## Looking for a target density among crystals of space group P4/mmm

So we have 14 crystals of space group P4/mmm to pick from. Target density: 7.58 g/cm³, tolerance 0.30 g/cm³. Calculations are PET-OMAD-S in UPET, one crystal at a time.

First, the mean atomic mass. We already have it for all of them:

```
candidate  mean atomic mass (u)
RbKCl2                    48.87
MgSnTeSe                  87.40
CaMg2BiN                  62.34
InAg6Sn                  110.09
Sr2SeO                    67.55
Ti2GeSnS6                 47.94
NaCu4Se3                  64.26
RbCu4S3                   54.48
NbVC2                     41.97
Na2IBr                    63.20
OsTcO6                    47.90
TiZnPd2                   81.52
TaAl2W                   104.69
LaY4Mg5                   61.61
```

We look at earlier results for crystals of space group P4/mmm. Those with a higher mean atomic mass mostly show a higher density. So we choose with that in mind. The first run is RbKCl2, and it gives 2.47 g/cm³. Too low. So next we want a higher mean atomic mass. That's MgSnTeSe, at 87.40 u. It gives 5.58 g/cm³. Below target. Next is TaAl2W, whose mean atomic mass is higher, at 104.69 u. We get 11.06 g/cm³. Here is where the search stands after three runs. Going by the results and the rule that guided us, the crystal we want should have a mean atomic mass between 87.40 u and 104.69 u. No candidate left to try sits in that window. The closest result was for MgSnTeSe, with 5.58 g/cm³.